The aim is to find the biaxial strain in the (001) plane giving AlAgSiS4 (I-4) a birefringence of -0.0272, accurate to 0.0010. Each run is an r2SCAN+D4 calculation in the unnamed code. We can run calculations at -0.5, 0, +0.5 and +1 % and at no other settings.

The search begins with a run at 0 %, giving -0.0145. This is above the target. With only one point, the direction is not yet clear, so we try +0.5 % next, which gives -0.0208. Drawing a straight line through the last two results puts the target at roughly +1.01 %. We therefore run at +1 %, the closest setting available, and get -0.0274. That is within the tolerance, and the search is complete.

For reference, all runs are set out here in chronological order.

| strain (%) | birefringence, extraordinary less ordinary index |
|---|---|
| 0 | −0.0145 |
| 0.5 | −0.0208 |
| 1 | −0.0274 |